For Ga2AsP (Cm), we look for the biaxial strain in the (100) plane that gives a volume per atom of 21.59 Å³, to within 0.04 Å³. Each run is a MACE-MPA-0 calculation in MACE. We can carry out runs at -3, -2, -1 and 0 % and at no other settings.

The first run, at 0 %, gives 22.18 Å³.

So far the value is too high. Physics gives a clear hint here: stretching a crystal usually gives it more volume. Following that hint, we move to -2 % and obtain 21.61 Å³.

This is within the tolerance, and the search ends here after two runs.